Using the unnamed code with PBEsol, we determine the thickness of a film with (110) faces at which the minimum direct gap of GaAlSb2 (I-42d) comes to 0.985 eV, allowing a tolerance of 0.020 eV. Runs are limited to 4.3, 8.7, 13 and 17.4 Å, and no intermediate settings are available.

The initial calculation at 17.4 Å yields 0.893 eV.

At the extreme setting used first, the value was too low. Settings on one side are therefore the only ones left, and 13 Å was tried next. It gave 0.974 eV. This lies within the tolerance, and the search is complete after two runs in total.